Using PBEsol in VASP, candidates from 11 crystals that contain aluminium are calculated one after another until one has a longitudinal speed of sound of 4.5 km/s, within 0.2 km/s. The mean nearest-neighbour distance of each candidate, known from earlier calculations:

| candidate | structure | mean nearest-neighbour distance (Å) |
|---|---|---|
| Al3Fe2Ni | P-3m1 | 2.448 |
| Al4SeCN2 | I-42m | 1.998 |
| Al4As3P | P3m1 | 2.423 |
| Al3InO6 | R3 | 1.898 |
| Ti2Al3Co | P4mm | 2.601 |
| ScAlCu2O4 | C2/m | 1.873 |
| AlIn2As2P | Cm | 2.460 |
| Al3GaSb4 | I-42m | 2.659 |
| AlCdPS | R3m | 2.365 |
| Sc3AlN4 | P4/mmm | 2.120 |
| MgAlSbTe | R3m | 2.701 |

Earlier results show a pattern for crystals that contain aluminium. Those with a larger mean nearest-neighbour distance mostly have a lower longitudinal speed of sound, which guides the next pick.

1. ScAlCu2O4 is run first and yields 7.0 km/s.
2. The result exceeds the target, so the search moves to a larger mean nearest-neighbour distance: AlCdPS (2.365 Å) yields 5.5 km/s.
3. Joining the last two results by a straight line points to a mean nearest-neighbour distance of about 2.693 Å. Among the rest, MgAlSbTe, at 2.701 Å, is closest. Its result is 4.1 km/s.
4. On a straight line through the last two points, the target lies near a mean nearest-neighbour distance of 2.605 Å. Ti2Al3Co (2.601 Å) is nearest and yields 6.5 km/s.
5. A straight line through the last two results puts the target at a mean nearest-neighbour distance of about 2.684 Å. Of those left, Al3GaSb4 comes nearest (2.659 Å) and gives 4.5 km/s.

The match to 4.5 km/s identifies this crystal as the one sought. Five runs were made in all.